Among 11 crystals that contain oxygen, we look for one with a density of 4.7 g/cm³, to within 0.1 g/cm³. Calculations use PBEsol in CP2K, one candidate per run.

Here are the candidates with their known mean atomic masses:

| candidate | structure | mean atomic mass (u) |
|---|---|---|
| K2TaBiO6 | Fm-3m | 56 |
| SrTi2PbO6 | P4/mmm | 49 |
| SiGeO4 | I-4m2 | 27 |
| ZrHf3O8 | Cm | 63 |
| Ba2SrTi3O9 | P-3m1 | 43 |
| Sr2TiPbO6 | P4/mmm | 53 |
| LaCuMo2O6 | P4/mmm | 49 |
| AlGaIn2O6 | R3 | 42 |
| ZrGeO4 | C2/m | 38 |
| AlBO3 | R-3c | 17 |
| Ca3Ta4SnO14 | R-3m | 54 |

Earlier results for crystals that contain oxygen show that those with a higher mean atomic mass mostly have a higher density. We use this to guide the choice.

First up is Sr2TiPbO6, which gives 6.3 g/cm³.

That result is too high, so a crystal with a lower mean atomic mass comes next: ZrGeO4, whose mean atomic mass is 38 u. It gives 4.8 g/cm³.

This is the crystal we were looking for, so the search ends here.